# Target density of states near the Fermi level: a search through crystals that contain iron

Goal: among 15 crystals that contain iron, a crystal with a density of states near the Fermi level of 0.507 states/eV per atom (within 0.020 states/eV per atom). Each candidate was run singly with WC in SIESTA.

Known beforehand, the mean atomic mass of each candidate is listed below.

```
candidate          structure  mean atomic mass (u)
NaFeAs                P4/nmm                  51.3
LaFeO3      cubic perovskite                  48.6
FeTe               rock salt                  91.7
AlFe3C                 Pm-3m                  41.3
Fe2Ni            cubic Laves                  56.8
CaFeO2                P4/mmm                  32.0
FeCo3                   Pmmm                  58.2
FeRh               CsCl type                  79.4
KFe2BiAs                I4mm                  86.9
Al3FeNi3Ag              P4mm                  52.6
FeS                     Pnma                  44.0
FeCo3                 P4/mmm                  58.2
Zr2V3Fe                 R-3m                  65.2
FeNi3                   Pmmm                  58.0
MnFePt2                I-4m2                 125.2
```

Guide for the choice: in earlier results for crystals that contain iron, those with a higher mean atomic mass mostly also had a higher density of states near the Fermi level. A first calculation on FeTe gave a density of states near the Fermi level of 2.187 states/eV per atom. Since the value was too high, the next candidate needed a lower mean atomic mass. CaFeO2, at 32.0 u, was run and gave 0.421 states/eV per atom. From a straight line through the last two points, the target lay at a mean atomic mass of about 34.9 u. AlFe3C, at 41.3 u, was the closest match left, and it gave 0.882 states/eV per atom. Stopped the search after three runs. The results and the search rule placed the mean atomic mass of the wanted crystal between 32.0 u and 41.3 u. No remaining candidate had a mean atomic mass in that range. The closest was CaFeO2, with 0.421 states/eV per atom.